Using PET-MAD-S 1.6 in UPET, runs at several settings of pressure are made until the lattice parameter a of SiC (wurtzite) lies within 0.004 Å of 2.996 Å. At settings other than 0, 5, 10, 15 and 20 GPa, no runs are possible.

At 10 GPa, the first run gives 3.034 Å. So far the result is too high, and pressure usually shortens the lattice parameters. This points to 15 GPa as the next setting. It gives 3.014 Å. By a linear estimate from the last two runs, the target lies near 19.5 GPa. The closest setting available, 20 GPa, gives 2.995 Å. Since this lies within the tolerance of the target value, no further runs are needed.